## Matching a wanted net spin moment per atom within films that contain silicon

We search 14 films that contain silicon for a net spin moment per atom of 0.857 μB, within 0.060 μB, calculating one candidate after another with PBE in SIESTA. Structure relaxation was done first, with PBEsol, and the values here build on those structures.

Earlier calculations give the density of states near the Fermi level of each candidate. The table below lists them.

| candidate | crystal structure | film | DOS within 0.2 eV of the Fermi level (states/eV per atom) |
|---|---|---|---|
| CrFeSi2(001) | P2_1 | 13.5 Å | 0.76 |
| FeMoSi2(100) | P2_1 | 9.3 Å | 0.80 |
| Fe2NiSi(110) | F-43m | 7.9 Å | 0.72 |
| YMnSi(100) | P4/nmm | 9.7 Å | 0.81 |
| CoNiSi2(110) | Pmm2 | 8.6 Å | 0.56 |
| Co2Pd4Si3(010) | Amm2 | 20.6 Å | 0.61 |
| MnCo2Si(110) | Heusler | 3.9 Å | 0.88 |
| V2Ni3Pt3Si3Ge(110) | – | 7 Å, V at the surface | 0.82 |
| Fe3Si(110) | Fm-3m | 3.9 Å | 1.08 |
| CoRuSi2(001) | P2_1 | 13.7 Å | 0.51 |
| Mn2SiGe(100) | P2_1 | 13.7 Å | 0.64 |
| Mn2RuSi(110) | F-43m | 4.0 Å | 1.09 |
| MnCoSi(001) | Pnma | 6.8 Å | 0.83 |
| LaMn2Si2(101) | I4/mmm | 11.1 Å | 0.75 |

Among films that contain silicon, a higher density of states near the Fermi level has mostly gone with a larger net spin moment per atom in earlier results. That guides which candidate we try.

For Mn2RuSi(110), the first candidate, the net spin moment per atom is 1.566 μB.

That is too high, so the next pick has a lower density of states near the Fermi level: MnCo2Si(110), at 0.88 states/eV per atom. It gives 1.137 μB.

Drawing a line through the last two points, the target sits near a density of states near the Fermi level of 0.74 states/eV per atom. LaMn2Si2(101) comes closest with 0.75 states/eV per atom and gives 0.879 μB.

That is close enough to 0.857 μB. This crystal is the answer, and the search took three runs.